The candidates are 14 crystals that contain gallium, and the target is a formation energy of -1.20 eV/atom, within 0.09 eV/atom. Calculations with MACE-MPA-0 in MACE treat them one at a time. Earlier calculations provide the mean nearest-neighbour distance of all candidates, as summarized below.

```
candidate,structure,mean nearest-neighbour distance (Å)
AlGa2Bi3,I-4m2,2.769
Al2Ga3InSb4As2,C2,2.750
ScAlGaN3,Imm2,2.082
ScAl3Ga2N6,Cm,1.924
Sr2GaAgO4,P4/mmm,2.159
ErGa5Co,P4/mmm,2.617
ScGaN2,R3m,2.013
RbGaSeO,Pmm2,2.273
Zn2GaIn3O8,R-3m,2.070
AlGa2In3Cu6O12,P-31m,1.923
Al2Ga2SiCO2,P3m1,1.993
Ga5SbAs2P2,R3m,2.441
Ga3InCd2O8,R-3m,2.069
Li3Al2GaO6,Cm,1.801
```

Earlier results for crystals that contain gallium show that those with a larger mean nearest-neighbour distance mostly have a higher formation energy, and this guides the choice of candidates.

AlGa2In3Cu6O12 comes first and gives -1.43 eV/atom. The value is too low, which points to a larger mean nearest-neighbour distance. The next candidate, ScGaN2 at 2.013 Å, gives -1.02 eV/atom. The last two results, taken along a straight line, suggest a mean nearest-neighbour distance of roughly 1.973 Å. Among the candidates left, Al2Ga2SiCO2 with 1.993 Å is the closest match and gives -0.68 eV/atom. Al2Ga2SiCO2 does not follow the rule of thumb, since its result lies further from the target. Factors besides the mean nearest-neighbour distance play a part, and the search continues. The next candidate, ScAl3Ga2N6, has a smaller mean nearest-neighbour distance of 1.924 Å, chosen because the last result was too high. Its result is -1.17 eV/atom. With this result the crystal sought is found, and no further candidates are examined.